Calculations with PET-MAD-S 1.6 in UPET 0.3.1 are used to identify which of 10 crystals that contain zirconium reaches an elastic constant C44 of 174.93 GPa, within 5.00 GPa, by taking the candidates one at a time. Earlier calculations give the formation energy of each candidate, and these values are listed in the table below.

```
candidate,formation energy (eV/atom)
ZrHfCN (P-6m2),-1.42
ZrRu (CsCl type),-0.73
ZrTaNb2N4 (R3m),-1.32
ZrNb2CN2 (I4/mmm),-1.18
Zr2Ti2NbWN6 (P3m1),-1.46
ZrTi7S8 (P-6m2),-1.69
ZrRuTe (half-Heusler),-0.76
ZrHf3N4 (R-3m),-1.93
Zr3Hf2N5 (R-3m),-1.95
ZrV2 (cubic Laves),0.05
```

Since earlier results for crystals that contain zirconium show that a higher formation energy mostly goes with a lower elastic constant C44, the formation energy of each candidate serves as a guide in choosing which one to try.

1. The first candidate is ZrTi7S8, and its elastic constant C44 comes out as 99.35 GPa.
2. Being below the target, the result points toward a lower formation energy, so we calculate Zr3Hf2N5 (-1.95 eV/atom) and find 171.14 GPa.

This crystal is therefore the one the search was looking for.